I searched for the pressure that gave Ba2SrTi3O9 (Cmmm) a density of 6.035 g/cm³ within 0.030 g/cm³, calculating each setting with rigid-ion Morse in LAMMPS 22 Jul 2025. I was limited to runs at 0, 5, 10 and 20 GPa, so no intermediate settings were tried.

My first run was at 0 GPa. It gave 5.721 g/cm³.

Since pressure raises the density and the current value was too low, the next run went to 10 GPa. That run gave 6.036 g/cm³.

With that run inside the tolerance, the search was complete after two runs.